Picking one of the crystals of space group P4/mmm by its shear modulus

I searched 8 crystals of space group P4/mmm for one with a shear modulus of 50.89 GPa, allowing 6.00 GPa either way. The shear modulus of each candidate came from a separate PBEsol calculation in GPAW. The table below lists the mean nearest-neighbour distance for each candidate, as known from earlier calculations.

```
candidate	mean nearest-neighbour distance (Å)
ZrVC2	2.190
NbCo2Rh	2.601
Ge4Se3S	2.717
ZrTaC2	2.261
TaRh	2.775
AgPd	2.781
CsMg4P3	2.710
ZrNbC2	2.265
```

A helpful pattern from earlier work on crystals of space group P4/mmm is that those with a larger mean nearest-neighbour distance mostly have a lower shear modulus. We can use that to decide which candidate to try.

1. I started with NbCo2Rh, which gives 149.79 GPa.
2. That is too high, so the next candidate should have a larger mean nearest-neighbour distance: AgPd, with a mean nearest-neighbour distance of 2.781 Å. It gives 48.47 GPa.

This crystal is the answer, since its result is within the tolerance of the target.